### Which of the films with (10-10) faces has the surface energy we need

Which of these 16 films with (10-10) faces has a surface energy of 1.09 J/m², to within 0.05 J/m²? We work through them one at a time with PET-OMat-S in UPET.

Before starting, it helps to have the mean nearest-neighbour distance of each candidate at hand. These values come from earlier calculations:

<table>
<tr><th>candidate</th><th>crystal structure</th><th>film</th><th>mean nearest-neighbour distance (Å)</th></tr>
<tr><td>CrGeTe2(10-10)</td><td>P-3m1</td><td>3.6 Å</td><td>2.8320</td></tr>
<tr><td>TiAgGe(10-10)</td><td>P-62m</td><td>5.8 Å</td><td>2.6231</td></tr>
<tr><td>NbCu(10-10)</td><td>NiAs type</td><td>13.8 Å</td><td>2.4213</td></tr>
<tr><td>ZnCo(10-10)</td><td>NiAs type</td><td>6.8 Å</td><td>2.4573</td></tr>
<tr><td>Pd6Si2Ge(10-10)</td><td>P-62m</td><td>5.7 Å</td><td>2.4121</td></tr>
<tr><td>TaC(10-10)</td><td>P6_3mc</td><td>11.8 Å</td><td>2.0569</td></tr>
<tr><td>ZnSe(10-10)</td><td>wurtzite</td><td>14.0 Å</td><td>2.4434</td></tr>
<tr><td>NiMoP2(10-10)</td><td>P6_3/mmc</td><td>8.7 Å</td><td>2.3089</td></tr>
<tr><td>TiAl3Ni2(10-10)</td><td>P-3m1</td><td>9.7 Å</td><td>2.4755</td></tr>
<tr><td>Pd(10-10)</td><td>hcp</td><td>11.8 Å</td><td>2.7306</td></tr>
<tr><td>Pt2Si(10-10)</td><td>P-62m</td><td>11.2 Å</td><td>2.4245</td></tr>
<tr><td>Li6ZnAg(10-10)</td><td>R-3m</td><td>5.2 Å</td><td>2.6658</td></tr>
<tr><td>TiMoN2(10-10)</td><td>P-3m1</td><td>9.8 Å</td><td>2.1013</td></tr>
<tr><td>CaGa2(10-10)</td><td>P6_3/mmc</td><td>7.8 Å</td><td>2.8619</td></tr>
<tr><td>InAs(10-10)</td><td>wurtzite</td><td>14.9 Å</td><td>2.6559</td></tr>
<tr><td>Al2Cu(10-10)</td><td>P-3m1</td><td>14.7 Å</td><td>2.5086</td></tr>
</table>

A useful guide for films with (10-10) faces: in earlier results, a larger mean nearest-neighbour distance mostly came with a lower surface energy. We choose candidates with this in mind.

For ZnSe(10-10), the first candidate, the surface energy is 0.27 J/m². That is too low, so next we take a crystal with a smaller mean nearest-neighbour distance: TaC(10-10), whose mean nearest-neighbour distance is 2.0569 Å. It gives 1.81 J/m². A straight line through the last two results puts the target at a mean nearest-neighbour distance of about 2.2376 Å. Of the candidates left, NiMoP2(10-10) comes nearest (2.3089 Å), and it gives 1.45 J/m². Above target, so we go to NbCu(10-10), whose mean nearest-neighbour distance is larger at 2.4213 Å. Result: 1.09 J/m². That is within the tolerance, so this is the crystal we were looking for.